Search for the biaxial strain in the (001) plane that gives Ga5InN6 (Cm) a target volume per atom

The question is at which biaxial strain in the (001) plane the volume per atom of Ga5InN6 (Cm) reaches 12.299 Å³, within 0.010 Å³. Calculations with SevenNet-l3i5 in SevenNet answer it. No runs can be made at settings other than -1.5, -1, -0.5 and 0 %.

The first setting is 0 %. It yields 12.398 Å³. Status: the value is too high. Known relation: stretching a crystal usually gives it more volume. Next setting: −0.5 %. Result: 12.326 Å³.

The last change helped but fell short. The next setting, −1 %, lies further in the same direction. It gives 12.254 Å³. The search ends without a match. The target, 12.299 Å³, falls between the results for −1 % and −0.5 %. These two settings are adjacent. Neither lies within the tolerance. The best result is 12.326 Å³, obtained with −0.5 %. Interpolating linearly gives about −0.69 %.